## Adjusting strain along [010] under uniaxial stress to reach a set effective hole mass for ZrSi2N4 (Pm)

Aim: find the strain along [010] under uniaxial stress at which ZrSi2N4 (Pm) has an effective hole mass of 1.914 mₑ, within 0.007 mₑ. Calculations with GFN1-xTB in tblite. Settings that can be run are limited to -3.6, -2.4, -1.2 and 0 %.

The first calculation, at 0 %, yields 1.857 mₑ.

The starting setting was the end of the available range, and its value was too low. The search can move in one direction only. Next: −2.4 %, giving 1.939 mₑ.

Straight-line estimate: −1.7 %. Next run at the nearest available setting, −1.2 %. Result 1.911 mₑ.

The target was 1.914 mₑ, and this result is within tolerance. Done.